At which biaxial strain in the (100) plane does the volume per atom of ZrTiPb2O6 (Pmm2) reach 13.503 Å³, within 0.020 Å³? We answer this with PBEsol calculations in Quantum ESPRESSO. The choice is restricted to the settings -1, -0.5, 0, +0.5 and +1 %, since runs are possible at these values only.

The first run, at −1 %, gives 13.420 Å³. So far the value is too low. Since stretching a crystal usually gives it more volume, the next run moves to the side that this points to, with 0 %, and gives 13.587 Å³.

From a linear estimate based on the last two runs, the target lies at about −0.50 %. Running at −0.5 %, the nearest available setting, yields 13.504 Å³. The result falls within the tolerance, which completes the search in three runs.